To find the share of Se replaced by S at which CdSe (zinc blende) has an effective hole mass of 0.22 mₑ within 0.01 mₑ, runs at several settings are calculated with PBEsol in the unnamed plane-wave code. Calculations are available only at 0, 33.3, 66.7, 83.3 and 100 %.

At 83.3 %, the first calculation gives 0.25 mₑ. As the value exceeds the target and the direction is not yet known, the next run is at 33.3 %. It gives 0.18 mₑ. A linear estimate from the two latest runs gives about 62 %. Running at 66.7 %, the closest available setting, yields 0.22 mₑ. The target is reached within the tolerance, and the search finishes here.

The runs are listed here in the order in which they were made.

| share replaced (%) | hole mass (mₑ) |
|---|---|
| 83.3 | 0.25 |
| 33.3 | 0.18 |
| 66.7 | 0.22 |